# The volume per atom of crystals of three elements: picking a crystal that meets a target

We are looking for a volume per atom of 9.9 Å³, within 0.7 Å³, among 13 crystals of three elements. The volume per atom is calculated for one crystal at a time, with LDA in SIESTA.

We already know the mean atomic mass of every candidate, as listed below.

| candidate | structure | mean atomic mass (u) |
|---|---|---|
| CdPbTe2 | R-3m | 143.7 |
| ScIn3N4 | Pm-3m | 55.7 |
| Ge2SnS3 | P4/mmm | 60.0 |
| SnPbO3 | cubic perovskite | 74.8 |
| PbSb2Te4 | R-3m | 137.3 |
| Ga4Se3S | P3m1 | 68.5 |
| MgZrO3 | I4/mcm | 32.7 |
| SiN2O7 | P6_3/m | 16.8 |
| Ti3TaSi8 | C222 | 45.8 |
| WPF | P-6m2 | 77.9 |
| Sn3Pb4Se7 | R-3m | 124.1 |
| Tl2BiSb | P4/mmm | 184.9 |
| Ga3Sb2P | Imm2 | 80.6 |

To choose the next candidate, we use a trend from earlier results for crystals of three elements: where the mean atomic mass is higher, the volume per atom is mostly larger too.

We start with WPF, which gives 14.1 Å³. That's above the target. Next is ScIn3N4, whose mean atomic mass is lower at 55.7 u, and it gives 12.0 Å³. From the last two results, a straight line points to a mean atomic mass of about 33.5 u. Among those left, MgZrO3 is closest with 32.7 u. The calculation gives 12.1 Å³. The value for MgZrO3 went the wrong way. This shows that the mean atomic mass is only a rough guide. Since the result exceeds the target, the next candidate has a lower mean atomic mass. This is SiN2O7 (16.8 u), which gives 9.5 Å³. This crystal meets the target, and we have found it after four runs.